Tuning the volume per atom of WSnO5 (Pm) by biaxial strain in the (100) plane

Calculations with PBE in VASP 6.6.1 determine the biaxial strain in the (100) plane at which the volume per atom of WSnO5 (Pm) comes to 14.219 Å³, within 0.030 Å³. The available settings are limited to -0.8, 0, +0.8 and +1.6 %.

The first run, at +1.6 %, gives 14.404 Å³. It is known that stretching a crystal usually gives it more volume. The value so far being too high, 0 % was chosen next and gave 14.063 Å³. A linear estimate from the last two results puts the target near +0.73 %. The closest setting is +0.8 %, which gives 14.236 Å³. The value is close enough to the target, so no further run is needed. The search took three runs.